# Strain along [1-100] under uniaxial stress needed to reach a target mean nearest-neighbour distance for Ti2Ta2NbC5 (R3m)

Sought here is the strain along [1-100] under uniaxial stress that gives Ti2Ta2NbC5 (R3m) a mean nearest-neighbour distance of 2.165 Å within 0.001 Å. The values come from LDA in SIESTA 5.4.2. At settings other than -3, -2, -1 and 0 %, no runs can be done.

The search begins at 0 %, with a result of 2.175 Å. It is known that stretching a crystal usually moves its atoms apart. With the current value too high, that points to −2 %, and the run there gives 2.155 Å. By a linear estimate, the target lies at about −1.0 %. Running at the nearest setting, −1 %, yields 2.165 Å. This falls within the tolerance, so the search for 2.165 Å ends with three runs.